# Finding the pressure that gives TaAs (CsCl type) the wanted shortest interatomic distance

For TaAs (CsCl type), I look for the pressure that brings the shortest interatomic distance to 2.739 Å, with a tolerance of 0.003 Å. Each run is a PBE calculation in the unnamed plane-wave code. For this question, I am limited to -2, 0, 0.3, 0.7, 3, 5 and 10 GPa.

I start with a run at 0 GPa and obtain 2.784 Å.

My result is too high at this point. Since pressure usually brings the atoms closer together, the next setting should be 3 GPa. It gives 2.769 Å.

From the last two runs, a straight line suggests about 9.00 GPa. I take 10 GPa, the nearest available setting, which gives 2.738 Å.

The result is close enough to the target, so I end the search after three runs.